We seek the biaxial strain in the (001) plane at which NbCr2RuCN (Pm) attains a volume per atom of 11.46 Å³, within 0.02 Å³, using PBE calculations in the unnamed code. Calculations are, however, available only at -1, 0, +1 and +2 %, so the answer must be drawn from these settings alone.

At 0 %, the calculation yields 11.17 Å³.

It is known that stretching a crystal usually gives it more volume. As the result obtained so far is too low, the search moves accordingly to +1 %, where the value is 11.31 Å³.

A linear estimate from the last two points places the target near +2.1 %, so the next run is at +2 %, the closest setting available. It gives 11.46 Å³.

This falls within the tolerance, and the search concludes after three runs.